# Target lattice parameter a among crystals with the Heusler structure

We search 12 crystals with the Heusler structure for a lattice parameter a of 6.3393 Å within 0.0300 Å. The lattice parameter a of each candidate is calculated separately with vdW-DF-cx in SIESTA. Below, each candidate is listed with its known mean atomic mass.

```
candidate  mean atomic mass (u)
LiGa2Rh                   62.32
AuHgPd2                  152.60
LuInCu2                  104.22
LiIn2Ir                  107.20
Li2CuP                    27.10
LuNi2Sn                  102.77
Li2CuSb                   49.80
TiMnCo2                   55.17
NaLi2P                    16.96
Li2CuBi                   71.60
MgIr2Si                  109.21
AgAuPd2                  129.42
```

The choice of candidates is guided by earlier results for crystals with the Heusler structure. In these, the lattice parameter a is mostly larger when the mean atomic mass is higher. Starting with LiGa2Rh, the result is 6.0549 Å. The value lies below the target. The next choice is MgIr2Si, with a higher mean atomic mass of 109.21 u. It gives 6.0027 Å. Contrary to the expected trend, MgIr2Si lies further from the target. The mean atomic mass alone does not decide the outcome. Since the value is too low, AuHgPd2 is taken next for its higher mean atomic mass of 152.60 u. The result is 6.4331 Å. From a straight line through the last two results, the target lies at a mean atomic mass of about 143.14 u. The next candidate is AgAuPd2, with 129.42 u. Its result is 6.3405 Å. This crystal is the one that was sought. Its value matches the target of 6.3393 Å within the tolerance.